## Controlling the change in volume per atom of Bi4Te4SeS (C2/m) through the pressure

The aim was to find the pressure at which the change in volume per atom of Bi4Te4SeS (C2/m) reached -3.701 % within 0.400 %. This was determined from LDA calculations in SIESTA. The grid of settings comprised 2, 4, 6 and 8 GPa only.

At 6 GPa, the initial calculation yielded -9.462 %. The value was too low. To establish which way to proceed, a second run was carried out at 8 GPa, with the result -11.605 %. A straight line through the last two runs reached the target at about 0.6 GPa. The nearest available setting was 2 GPa, which gave -3.971 %. The result met the target of -3.701 % within the tolerance, so no further runs were made.